# The ionisation energy of sheets that contain gallium and the selection of a candidate

The question was which of 10 sheets that contain gallium had an ionisation energy of 6.177 eV, within 0.030 eV. The ionisation energy was calculated with HSE06@PBE in GPAW, one candidate at a time. Relaxation of the crystal structures had been carried out earlier, with r2SCAN+D3(BJ).

The band gap of each candidate was known from earlier calculations and is listed in the following table.

| candidate | form | band gap (eV) |
|---|---|---|
| Ga3InSe4 | 2 layers | 2.06 |
| Ga3In3Se4S2 | single layer | 2.42 |
| Ga2In4TeSe5 | single layer | 1.83 |
| GaIn2Se3 | single layer | 2.45 |
| GaIn3Te4 | single layer | 2.01 |
| GaS | 4 layers | 2.51 |
| GaSe | 4 layers | 1.98 |
| Ga2SeS | single layer | 3.11 |
| AlGaTe2 | 2 layers | 1.98 |
| Ga5InTe6 | single layer | 2.04 |

Previous results had indicated that, among sheets that contain gallium, a larger band gap usually meant a higher ionisation energy, and candidates were chosen with this in view. A first calculation, for GaSe, gave an ionisation energy of 5.616 eV. Too low a value led to GaS, whose band gap of 2.51 eV was larger. The calculation gave 6.186 eV. The crystal examined last was accordingly the one being looked for.